We next determine the share of As replaced by Si that gives As2Se3 (sheet) a maximum gap near the Fermi level of 0.54 eV, within 0.01 eV, through a series of PBEsol calculations in PySCF. We used structures that had previously been relaxed with r2SCAN. Runs are available at 0, 6.25, 12.5 and 25 % and at no other settings.

Our first calculation was done at 25 %. It yields 0.31 eV.

Because the first run was already at a limit of the range and came out too low, the remaining choices all fall on one side. 12.5 % was next in line and produced 0.42 eV.

The last step went the right way but not far enough, so we continued to 6.25 %. This gives 0.46 eV.

The direction was right, but the step was too small. A run at 0 % gives 0.55 eV.

This is close enough to 0.54 eV to satisfy the tolerance, and the search stops at this point.

By interpolation between the runs, the setting for exactly 0.54 eV is about 0.69 %.